The target is a mean nearest-neighbour distance of 2.643 Å for TiAlRu2 (P4/mmm), with a tolerance of 0.001 Å. The setting varied is the strain along [001] under uniaxial stress. Each run uses PBE in SIESTA 5.4.2. Only the settings 0, +1, +2 and +3 % were available for the runs.

The starting point is 0 %. It gives 2.638 Å. The value obtained so far is too low. Since stretching a crystal usually moves its atoms apart, the search moves to +1 %. This run gives 2.643 Å. This value meets the target of 2.643 Å within the tolerance. The search is complete.